### Screening crystals that contain titanium for a chosen band gap

Which of 12 crystals that contain titanium reaches a band gap of 3.8 eV, within 0.2 eV? Each candidate is calculated in turn with PBEsol in GPAW 26.7.0. Structural relaxation had been carried out separately, with PBE.

The candidates and their known mean atomic mass are these:

```
candidate           mean atomic mass (u)
Ti2MnZnO6 (R3)                      31.2
Ca3TiBi2C (P-6m2)                   85.4
TiSiO4 (P6_3mc)                     23.3
HfTiSi2O8 (I-4m2)                   34.2
BaTi2SnS6 (P4/mmm)                  54.4
TiGeO4 (P2_1)                       30.7
SrTiO3 (I4/mcm)                     36.7
ZrTiPb2O6 (Amm2)                    64.9
TiMoSi2Ge2 (C2)                     57.5
TiRuO4 (Cmmm)                       35.5
Rb2TiCl6 (Fm-3m)                    47.9
Ti2P (P-62m)                        42.2
```

Earlier results for crystals that contain titanium show that those with a higher mean atomic mass mostly have a smaller band gap. The choice of candidate follows this rule.

Starting with ZrTiPb2O6, the result is 2.2 eV. Since the result is too low, Rb2TiCl6 is taken next, with its lower mean atomic mass of 47.9 u. It gives 2.1 eV. For Rb2TiCl6, the result departs from the target despite the rule of thumb. The mean atomic mass is evidently not the only factor, and the search proceeds. Since the result is too low, TiGeO4 is taken next, with its lower mean atomic mass of 30.7 u. It gives 3.9 eV. This is the crystal in question, and no further candidates need be examined.